Effective electron mass search among crystals of three elements

The effective electron mass of 10 crystals of three elements is calculated one by one with r2SCAN (GPAW 26.7.0) until one reaches 0.714 mₑ within 0.010 mₑ. Relaxation was done separately, with PBEsol. Candidates with their band gap, as calculated before:

| candidate | structure | band gap (eV) |
|---|---|---|
| AlBN2 | P3m1 | 4.836 |
| GaIn3P4 | Pmm2 | 1.254 |
| Sc2GaN3 | P-3m1 | 1.181 |
| Mg3Te2Se | P-6m2 | 0.951 |
| Li8PbO6 | R-3 | 3.075 |
| SnSiO4 | F-43m | 3.753 |
| Ga2B3P5 | Imm2 | 0.618 |
| Cs4SeS4 | P-43m | 1.580 |
| RbLiO | P4/nmm | 1.511 |
| GaBO3 | R-3c | 4.870 |

For crystals of three elements, earlier results give a trend: where the band gap is larger, the effective electron mass is mostly larger. The choice of candidates follows this.

Start with GaIn3P4: 0.093 mₑ. To bring the result up, Li8PbO6 is calculated next, with a larger band gap of 3.075 eV. It gives 0.710 mₑ. Li8PbO6: 0.710 mₑ. Meets 0.714 mₑ. Done after two runs.